For Cs2GeCl6 (Fm-3m), the thickness of a film with (111) faces is to be found at which the band gap comes to 2.23 eV ± 0.02 eV. Each setting is calculated with PBE in PySCF. Before these calculations, the crystal structures had been relaxed with LDA. Calculations are available only at the following settings: 5.7, 11.4, 17.1 and 22.8 Å.

Run 1 is made at 5.7 Å. It gives 2.46 eV. The value obtained at the extreme setting used first is too high. This leaves only the settings on one side to be examined, beginning with 11.4 Å, for which the calculation gives 2.24 eV. With this the target of 2.23 eV is met within the tolerance, and the search is complete.